## Finding the share of La replaced by Y that gives La3AlO6 (Cmc2_1) the wanted formation energy

To find at which share of La replaced by Y the formation energy of La3AlO6 (Cmc2_1) comes to -3.451 eV/atom, within 0.005 eV/atom, we ran calculations with PBEsol in VASP. Runs are possible at 0, 33.3, 66.7, 83.3 and 100 % and at no other setting.

We start at 83.3 %, which gives -3.532 eV/atom. The result is too low. To see which way to move, a second run is made at 100 %, giving -3.560 eV/atom. A linear estimate from the last two runs puts the target at about 35 %. We run the nearest available setting, 33.3 %, and get -3.483 eV/atom. A straight line through the last two runs reaches the target at about 6 %. The nearest available setting is 0 %, which gives -3.451 eV/atom. That is within the accepted range of the target, so the search finishes here.

All of the runs described above appear in the table below, listed in order of execution.

```
share replaced (%),formation energy (eV/atom)
83.3,-3.532
100,-3.560
33.3,-3.483
0,-3.451
```